We searched for the share of W replaced by Ta that brings the volume per atom of WN (WC type) to 10.142 Å³ within 0.050 Å³, using MACE-MPA-0 in MACE. We can run at 0, 33.3, 66.7 and 100 % and at no other setting.

The run at 0 % comes first and gives 9.838 Å³. Since the first run was already at an end of the range and came out too low, all remaining settings lie on one side. 33.3 % is next and gives 10.153 Å³.

The result is within tolerance, which ends the search after two runs. By interpolation, the value 10.142 Å³ itself lies at about 32.1 %.